# On the biaxial strain in the (100) plane needed for a given volume per atom in SiGe5N8 (Pm)

At which biaxial strain in the (100) plane does the volume per atom of SiGe5N8 (Pm) reach 11.745 Å³, within 0.030 Å³? Calculations with PET-OMAD-S in UPET answer this. Runs could be performed at -2, -1, 0, +1 and +2 % and at no other settings.

A first calculation at +1 % gives 12.175 Å³.

Here the value was too high, and stretching a crystal usually gives it more volume. The next setting chosen on that basis was −1 %, giving 11.895 Å³.

By a linear estimate from the last two runs, the target lies at about −2.1 %. At −2 %, the nearest setting available, the value is 11.753 Å³.

The result falls within the tolerance, which concluded the search.